## Determination of the biaxial strain in the (111) plane required for a target volume per atom in KNbH3 (cubic perovskite)

The volume per atom of KNbH3 (cubic perovskite) was calculated with UPET at the PET-OMAD-S level for several values of the biaxial strain in the (111) plane, until a value of 12.408 Å³ was reached within 0.020 Å³. No runs are possible at settings other than -2, -1, 0, +1 and +2 %.

A first run at 0 % gave 12.213 Å³. The value obtained so far was too low. Since stretching a crystal usually gives it more volume, the search moved to +2 %, which gave 12.398 Å³. This result agrees with the target within the tolerance, so that no further runs were required.